### Searching crystals of space group R-3m for a wanted elastic constant C33

Among 8 crystals of space group R-3m, the one with an elastic constant C33 of 165.66 GPa is to be found, to within 10.00 GPa. The candidates are calculated one at a time in UPET 0.3.1 with PET-OMAD-S.

The table below gives the mean nearest-neighbour distance for each candidate, as obtained in earlier calculations.

| candidate | mean nearest-neighbour distance (Å) |
|---|---|
| YSc2In2N5 | 2.292 |
| Ag2Sb | 2.873 |
| K4CdP2 | 2.892 |
| Zr2AlRh4Bi | 2.629 |
| Hf2Mo3N5 | 2.179 |
| MgHfAs2 | 2.710 |
| KLuS2 | 2.804 |
| Ga6As | 2.424 |

The choice of candidates can be guided by earlier results for crystals of space group R-3m. In those, the elastic constant C33 was mostly lower when the mean nearest-neighbour distance was larger.

To begin with, the elastic constant C33 of YSc2In2N5 is calculated. It is 339.28 GPa. The value is too high. The next candidate is therefore Zr2AlRh4Bi, whose mean nearest-neighbour distance of 2.629 Å is larger, and 168.38 GPa is found for it. With this crystal the target is reached, so no further candidates need to be calculated.